Sought: a crystal among 10 crystals of space group R-3m that contain copper with an elastic constant C33 of 300.2 GPa, to within 4.0 GPa. Calculations use EAM in LAMMPS, one candidate after another.

From earlier calculations, the volume per atom of every candidate is already known.

| candidate | volume per atom (Å³) |
|---|---|
| Mg2Cu3Au | 16.11 |
| Cu3Ag2 | 14.38 |
| CoNi2Cu | 11.18 |
| Co2Cu3 | 11.56 |
| AlNi2Cu4Pt | 12.29 |
| Co2Ni2Cu | 11.16 |
| Co5Cu3 | 11.36 |
| Co3Cu | 11.31 |
| CoNiCu2 | 11.38 |
| Cu3Pt2 | 13.12 |

Earlier results for crystals of space group R-3m that contain copper show that those with a larger volume per atom mostly have a lower elastic constant C33, and this guides the choice. Co5Cu3 comes first. Its elastic constant C33 is 283.4 GPa. Too low, so the search moves to a smaller volume per atom. Co2Ni2Cu, at 11.16 Å³, gives 304.5 GPa. Since the value is too high, Co3Cu follows, with its larger volume per atom of 11.31 Å³. The result is 283.2 GPa. The value falls short, so the next candidate has a smaller volume per atom: CoNi2Cu (11.18 Å³), giving 302.1 GPa. That meets the target: CoNi2Cu, with 302.1 GPa, found in four runs.